Which of 12 crystals that contain yttrium has a band gap of 1.41 eV, within 0.20 eV? Candidates are calculated one after another with r2SCAN in GPAW. Known values of the formation energy from earlier calculations are collected for all candidates here.

```
candidate   structure  formation energy (eV/atom)
Y3Sc4N7            Cm                       −2.04
YSc2AlInN5       C2/m                       −1.43
Y2Sc3Al3N8         Cm                       −1.64
NaYS2            R-3m                       −2.18
YSc3B8         P6/mmm                       −0.82
YAsO4        I4_1/amd                       −2.60
YAuGe          P6_3mc                       −0.94
Na3YCl6         Fm-3m                       −2.17
YTaS4            C2/c                       −1.61
Y2O3             Pnma                       −3.80
YTiAl2O6           R3                       −3.27
YTaPb2O6         Pmm2                       −2.52
```

In earlier results for crystals that contain yttrium, crystals whose formation energy is higher mostly had a smaller band gap. The search follows this rule within the family.

For YAsO4, the first candidate, the calculation gives 4.79 eV.

Too high a value calls for a higher formation energy. The candidate YSc3B8, with −0.82 eV/atom, is calculated next and gives 0.00 eV.

Joining the two latest results by a straight line points to a formation energy of roughly −1.34 eV/atom. YSc2AlInN5, with −1.43 eV/atom, is nearest among those left and yields 1.49 eV.

With this result, the crystal sought has been found, and the search stops after three runs.